The goal is an ionisation energy of 5.85 eV, within 0.10 eV, and the candidates are 9 films with (0001) faces. Calculations with SCAN in VASP 6.6.1 are done for one candidate at a time. The structures used here come from an earlier relaxation with PBE.

For each candidate, the band gap has been calculated before. These values are collected in the table below.

```
candidate,crystal structure,film,band gap (eV)
Si(0001),P6_3/mmc,"19.1 Å, H-capped",0.874
Ga2O3(0001),–,"9 Å, Ga at the surface",3.172
Si3N4(0001),P6_3/m,5.9 Å,2.552
Al2O3(0001),R-3c,4.4 Å,3.946
Ge3N4(0001),P6_3/m,7.8 Å,0.915
LuGa3O6(0001),–,"9 Å, Lu at the surface",2.092
SnO2(0001),P3_221,6.4 Å,1.722
SiO2(0001),P3_121,9.2 Å,4.128
Te(0001),P3_121,6.0 Å,0.499
```

In earlier results for films with (0001) faces, the band gap and the ionisation energy mostly rise together, so that a larger band gap tends to mean a higher ionisation energy. The candidates are picked with this in mind.

We start with SnO2(0001), which gives 8.40 eV. The result is above the target. We therefore move to a crystal with a smaller band gap, namely Te(0001) (0.499 eV), which gives 5.80 eV. This crystal meets the requirement, and the search ends here.